The task is to find, among 11 crystals of two elements, a crystal whose linear thermal expansion coefficient at 300 K is 4.67 ×10⁻⁶/K within 0.20 ×10⁻⁶/K. Each candidate is computed in turn with r2SCAN in VASP 6.6.1.

Here are the candidates together with their Debye temperature, taken from earlier calculations.

```
candidate   structure  elastic Debye temperature (K)
ZrSe          WC type                            405
MgTe              R3m                            197
SiC            P6_3mc                           1196
NbSi             Cmcm                            537
Au3Rh      Cu3Au type                            151
Si7Ge            Amm2                            600
SnO2             Pa-3                            584
TiAl           P4/mmm                            589
TiO2             C2/m                            627
GeO2             Pa-3                            820
SiO2             Pa-3                           1244
```

To guide the choice, we use a trend from earlier results for crystals of two elements: those with a higher Debye temperature mostly have a smaller linear thermal expansion coefficient at 300 K. To start, we take TiO2, which gives 3.33 ×10⁻⁶/K. As the value falls short of the target, the next candidate should have a lower Debye temperature. This is NbSi, at 537 K, which gives 7.54 ×10⁻⁶/K. A straight line through the last two results puts the target at a Debye temperature of about 598 K. Of the remaining candidates, Si7Ge (600 K) comes nearest and gives 3.11 ×10⁻⁶/K. Too low, then. Next is SnO2, whose Debye temperature of 584 K is lower, and it yields 4.64 ×10⁻⁶/K. That result matches the target of 4.67 ×10⁻⁶/K, and the search stops after four runs.